**Looking among crystals of three elements for one with the wanted volume per atom**

We want to find, among 11 crystals of three elements, one with a volume per atom of 14.8 Å³, give or take 0.7 Å³. I calculate the volume per atom with PET-MAD-S 1.6 in UPET for one candidate after the other. Here are the candidates with their mean atomic masses, which are known in advance:

| candidate | structure | mean atomic mass (u) |
|---|---|---|
| Mg3AsH3 | Pm-3m | 21.6 |
| La2Zr2O7 | Fd-3m | 52.0 |
| Zr2CN | P-3m1 | 52.1 |
| Mg3B2O6 | Pnnm | 17.3 |
| V6CN2 | P312 | 38.4 |
| HfSi2N4 | R3m | 41.5 |
| GaIn5N6 | P3m1 | 60.7 |
| SrPtSb | P-6m2 | 134.8 |
| GaInBi2 | R3m | 150.6 |
| TaSbC2 | P3m1 | 81.7 |
| In2PN | P4/mmm | 68.7 |

For crystals of three elements, earlier results suggest that the mean atomic mass and the volume per atom mostly rise together: a higher mean atomic mass tends to mean a larger volume per atom. I chose the candidates with this in mind.

The first calculation, for Zr2CN, gave 12.5 Å³. The value is too low, so the next choice was GaIn5N6, whose mean atomic mass is higher at 60.7 u. It came out at 14.9 Å³. That matches the target of 14.8 Å³ within the tolerance, so this is the crystal I was looking for. It took two runs to find it.